Question: which of 11 crystals of space group Fm-3m reaches a shear modulus of 26 GPa, within 3 GPa? I answer it one calculation at a time, with PBE in the unnamed plane-wave code.

I start from the formation energies calculated earlier for each candidate.

```
candidate,formation energy (eV/atom)
Ti6AgAu,-0.08
CaLaBi2O6,-1.59
Fe3Sn,0.09
AgAu7,-0.02
BaSrTi2O6,-3.11
Y2Sc6CN,-0.32
Sr2MgReO6,-2.46
K2TaAsO6,-1.93
Ba2ZrNbO6,-3.05
Sr2MgBiO6,-1.92
Ba2ScSbO6,-2.65
```

My choice follows earlier results for crystals of space group Fm-3m, in which the shear modulus is mostly lower where the formation energy is higher.

I begin with Ti6AgAu and get a shear modulus of 19 GPa. That is below the target. Next is CaLaBi2O6, with a lower formation energy of -1.59 eV/atom. Result: 40 GPa. Linear estimate: the target lies near a formation energy of -0.58 eV/atom. The closest remaining candidate is Y2Sc6CN (-0.32 eV/atom), which gives 23 GPa. So this is the one, and I stop here.